**Tuning the density of SiGeO4 (Cmmm) by biaxial strain in the (001) plane**

At which biaxial strain in the (001) plane does SiGeO4 (Cmmm) have a density of 5.133 g/cm³, within 0.010 g/cm³? This is determined with PBEsol calculations in VASP 6.6.1. The available settings are limited to 0, +1, +2 and +3 %. No other values can be run.

Starting at 0 % gives 5.286 g/cm³.

Stretching a crystal usually lowers its density. As the value is too high, +2 % is the next setting to try. It gives 5.136 g/cm³.

This is close enough to 5.133 g/cm³. The search is complete.